This search finds the strain along [100] under uniaxial stress for which Ba3SrSn4O12 (Pmm2) reaches a uniaxial stress of 4.359 GPa, with a tolerance of 0.500 GPa. Runs use PBEsol in GPAW. Permitted settings for the runs are -2.4, -1.2, +1.2 and +2.4 %. Intermediate values are not available.

Run 1 is at −1.2 %: −2.891 GPa. The current value is too low, and more stretching needs more tensile stress. The search therefore moves to +2.4 %. The result there is 5.406 GPa. The runs at −1.2 % and +2.4 % bracket the target. At +1.2 %, between them, the result is 2.763 GPa. Look at +1.2 % and +2.4 %. No other setting lies between them. The target of 4.359 GPa falls between their results. But both results miss the tolerance. So the search ends with +2.4 % as the closest, at 5.406 GPa. Drawing a straight line between the two results gives about +1.9 %.